Which of 9 crystals of space group Pm has an effective electron mass of 1.410 mₑ, within 0.020 mₑ? The effective electron mass is calculated for one candidate at a time with PBE in CP2K. The crystal structures were relaxed beforehand with a different method, LDA.

The table below lists the band gap for each candidate. These values come from earlier calculations.

```json
[
  {"candidate": "GaIn5P6", "band gap (eV)": 0.775},
  {"candidate": "Ga2AsP", "band gap (eV)": 1.196},
  {"candidate": "Zn2AlGa2InO8", "band gap (eV)": 1.626},
  {"candidate": "ZrHf3Pb4S12", "band gap (eV)": 0.978},
  {"candidate": "Ta2NbVO10", "band gap (eV)": 0.884},
  {"candidate": "Hf3GeSn4N8", "band gap (eV)": 1.295},
  {"candidate": "Cd8Se7S", "band gap (eV)": 0.763},
  {"candidate": "BaSrTe2O6", "band gap (eV)": 2.064},
  {"candidate": "TaSbO5", "band gap (eV)": 1.476}
]
```

Earlier results for crystals of space group Pm show that those with a larger band gap mostly have a larger effective electron mass. This rule guides the choice of the next candidate.

1. The first candidate is Hf3GeSn4N8. Its effective electron mass comes out as 0.448 mₑ.
2. Too low. Following the rule of thumb, we pick BaSrTe2O6, with a larger band gap of 2.064 eV. The result is 1.401 mₑ.

This crystal meets the target of 1.410 mₑ within the tolerance. The search ends here, after two runs.